The task in this exercise is to find the strain along [010] under uniaxial stress that brings the volume per atom of Ga2Se3 (Cc) to 24.474 Å³, to within 0.010 Å³, using PBEsol as implemented in VASP 6.6.1. Calculations are available only at the following settings: -0.5, 0, +0.5 and +1 %.

A first calculation at 0 % returns 24.326 Å³.

The value so far is too low. Because stretching a crystal usually gives it more volume, the next setting should lie on the side this indicates, so we try +1 %. It gives 24.469 Å³. That value lies close enough to the target of 24.474 Å³, and the search stops after two runs.